The question is which of 8 sheets that contain molybdenum has an electron affinity of 4.40 eV, within 0.02 eV. The electron affinity is calculated for one candidate at a time with optB86b-vdW in VASP. Before these calculations, all structures were relaxed with PBE+D3(BJ). The table below lists one value per candidate. That value is the band gap, taken from earlier calculations.

```
candidate                    form  band gap (eV)
MoSe2                single layer          1.561
WMoS4                    2 layers          1.227
MoS2       turned 180°, S over Mo          1.200
WMo2S6               single layer          1.730
MoSeS                single layer          1.680
MoTeS                    2 layers          0.916
Mo2Se3S                  2 layers          1.140
WMoSe4               single layer          1.521
```

Earlier results for sheets that contain molybdenum show a trend. Those with a larger band gap mostly have a smaller electron affinity. This guides the choice of candidate.

First, MoTeS is calculated. It gives 5.14 eV. This is above the target. The next candidate should have a larger band gap. The choice is WMoSe4 (1.521 eV), which gives 3.85 eV. If the last two results are joined by a straight line, the target corresponds to a band gap of roughly 1.263 eV. Among those not yet calculated, WMoS4 (1.227 eV) is nearest, and the result is 4.29 eV. The linear estimate from the last two results is a band gap of roughly 1.153 eV. Mo2Se3S, with 1.140 eV, is the closest of those left, and its result is 4.42 eV. The crystal matches the target within the tolerance. No further candidates are needed.